Picking out one of the crystals that contain indium by its Debye temperature

Among 14 crystals that contain indium, I'm looking for one whose Debye temperature comes to 136 K, within 10 K. Method: SevenNet-0+D3(BJ) in SevenNet, one candidate per run.

Here is the known mean atomic mass for every candidate:

| candidate | structure | mean atomic mass (u) |
|---|---|---|
| AlInCu2O4 | P2/m | 41.61 |
| In6BSb7 | R3 | 110.86 |
| AlInCdO4 | R3m | 45.46 |
| ScInSiGeO7 | P1 | 33.86 |
| In2CdO4 | spinel | 58.01 |
| TaIn2SbO8 | Cm | 55.03 |
| AlGaInN3 | Cc | 42.26 |
| AlInCu2O4 | Imm2 | 41.61 |
| YGa2InO6 | P-3m1 | 43.92 |
| LuGa2InO6 | P-3m1 | 52.52 |
| AlInO3 | R3 | 37.96 |
| AlGa2InSbAs3 | P3m1 | 78.47 |
| Lu2InN3 | Immm | 84.46 |
| LiInO2 | P4_12_12 | 38.44 |

For crystals that contain indium, previous results show the Debye temperature is mostly lower where the mean atomic mass is higher. We use this to pick the next candidate.

1. The first run is for TaIn2SbO8: 309 K.
2. Too high. Going to a higher mean atomic mass, I picked Lu2InN3 (84.46 u), which gives 394 K.
3. Against the rule of thumb, Lu2InN3 moved away from the target. Mean atomic mass is a guide, not the whole story. Since the result was too high, the next candidate was chosen with a higher mean atomic mass. This was In6BSb7 (110.86 u), which gave 140 K.

This result fits, so this crystal is the answer and the search ends.